The surface energy is to be 1.32 J/m², within 0.04 J/m², for one of 12 films that contain osmium. Candidates are calculated singly with MACE-MPA-0, using MACE. The candidates and their mean nearest-neighbour distances, as found in earlier calculations, are given in the table.

```
candidate      crystal structure    film  mean nearest-neighbour distance (Å)
BeOs2Si(110)             Heusler   8.1 Å                                 2.45
LiOsO3(11-20)               R-3c   7.6 Å                                 1.88
ZrOs2(10-10)            P6_3/mmc   4.5 Å                                 2.63
Pt4Os(10-11)                R-3m   7.1 Å                                 2.67
Zr2CuOs(110)              P4/mmm   6.9 Å                                 2.76
OsO2(100)                 rutile   6.7 Å                                 1.95
RuOsAs4(110)                P2/m   8.0 Å                                 2.42
HfOs(110)              CsCl type   9.1 Å                                 2.74
PtOsO4(010)                 Cmmm   9.7 Å                                 1.98
LaOs2Si2(100)             I4/mmm   6.3 Å                                 2.54
OsS2(001)                   Pa-3   8.4 Å                                 2.30
YOs2(10-10)             P6_3/mmc  13.6 Å                                 2.73
```

For films that contain osmium, earlier results show the surface energy is mostly higher where the mean nearest-neighbour distance is larger. That points the way. The calculation for LaOs2Si2(100), taken first, gives 1.93 J/m². The value is too high. Moving to a smaller mean nearest-neighbour distance, OsS2(001) (2.30 Å) gives 1.33 J/m². This is the crystal we were looking for, so the search ends here.